At which strain along [001] under uniaxial stress does the volume per atom of Cu2ZnSnS4 (I-4) come to 20.276 Å³, within 0.009 Å³? HSE06 calculations in the unnamed code were used to find out. The calculations could be set up at 0, +1, +2 and +3 % and at no other settings.

The starting point was 0 %. The result was 20.210 Å³. Because stretching a crystal usually gives it more volume, and because the value so far was too low, the search continued with +1 %. This run gave 20.259 Å³. The result moved toward the target without reaching it. The search continued to +3 %, which gave 20.354 Å³. The runs at +1 % and +3 % fell on either side of the target. The intermediate setting +2 % gave 20.306 Å³. Between the neighbouring settings +1 % and +2 % the result crossed 20.276 Å³, but no available setting came within the tolerance. The best result was 20.259 Å³, from +1 %. A linear estimate placed the crossing near +1.4 %.